### Selecting among crystals of space group I-42d by their transverse speed of sound

We searched 10 crystals of space group I-42d for a transverse speed of sound of 1.58 km/s (within 0.08 km/s). The transverse speed of sound of each candidate was computed in turn with PET-MAD-S 1.6 in UPET.

For reference, the table below lists the volume per atom of each candidate, taken from earlier calculations.

```
candidate  volume per atom (Å³)
CdSnBi2                   38.19
AgPN2                     11.08
GaAgSe2                   24.87
ZnSnSb2                   31.42
ZnSiSb2                   27.46
NaGaS2                    22.77
SiSnC2                    12.96
CaLa2Se4                  26.57
YCuS2                     23.06
LiGaS2                    20.00
```

For crystals of space group I-42d, earlier results indicate that the transverse speed of sound is mostly lower where the volume per atom is larger. We rely on this when choosing candidates.

First in line is LiGaS2. Its transverse speed of sound is 2.84 km/s. This is too high, so we turn to a crystal with a larger volume per atom: ZnSnSb2, whose volume per atom is 31.42 Å³. It gives 2.07 km/s. Since the value is too high, the next candidate should have a larger volume per atom. We chose CdSnBi2, with 38.19 Å³, and found 1.43 km/s. In short, the search comes up empty. Judging by the results so far and the rule we followed, the wanted crystal should have a volume per atom between 31.42 Å³ and 38.19 Å³, but the candidates not yet computed all lie outside this range. The closest value we obtained was 1.43 km/s, for CdSnBi2.